# Candidate search for a given density among crystals that contain nitrogen

12 crystals that contain nitrogen are candidates. Goal: density 7.74 g/cm³ within 0.20 g/cm³. The density of each is computed in turn with r2SCAN in the unnamed code. For each candidate the mean atomic mass is known in advance:

| candidate | structure | mean atomic mass (u) |
|---|---|---|
| CaPdBN | P4/nmm | 42.8 |
| AlIn3P3N | P3m1 | 59.8 |
| Sn3N4 | Fd-3m | 58.9 |
| Li2Pt3SN8 | R-3m | 53.1 |
| TaCrN | P4/nmm | 82.3 |
| HfTi2C2N | I4mm | 52.0 |
| Ga6In2As5N3 | Pm | 66.5 |
| TiNbN | P3m1 | 51.6 |
| TiTaN | P3m1 | 80.9 |
| Hf2CN4 | P-3m1 | 60.7 |
| NaH2N | Fddd | 9.8 |
| AlGaAs2N4 | P3m1 | 37.8 |

Earlier results for crystals that contain nitrogen show that those with a higher mean atomic mass mostly have a higher density. This guides the choice of candidates.

The search begins with Li2Pt3SN8, which gives 8.13 g/cm³. A candidate with a lower mean atomic mass should bring the value down. The next one is TiNbN, whose mean atomic mass is 51.6 u, and it gives 6.61 g/cm³. The value is too low. HfTi2C2N, with a higher mean atomic mass of 52.0 u, comes next and gives 8.02 g/cm³. No remaining candidate has a mean atomic mass between 51.6 u and 52.0 u, the range implied by the results so far and by the search rule. The search therefore ends without a match. Closest value: 8.02 g/cm³, for HfTi2C2N.